### Mean nearest-neighbour distance of LaHg2 (P6/mmm) as a function of thickness of a film with (11-20) faces

This entry tracks a search over thickness of a film with (11-20) faces for LaHg2 (P6/mmm). The target is a mean nearest-neighbour distance of 3.1607 Å within 0.0050 Å, and each run uses r2SCAN in VASP. Only 5, 7.5, 10 and 12.5 Å are available as settings for the runs.

A first run is made at 10 Å and gives 3.0717 Å. Below target so far. To find out which way to go, the next run is at 12.5 Å and gives 3.0713 Å. Since the value moved the wrong way, 7.5 Å, on the other side, is tried next and gives 3.0981 Å. Going further in the same direction, to 5 Å, gives 3.1631 Å, since the last step did not go far enough. That is within tolerance, so the search stops here.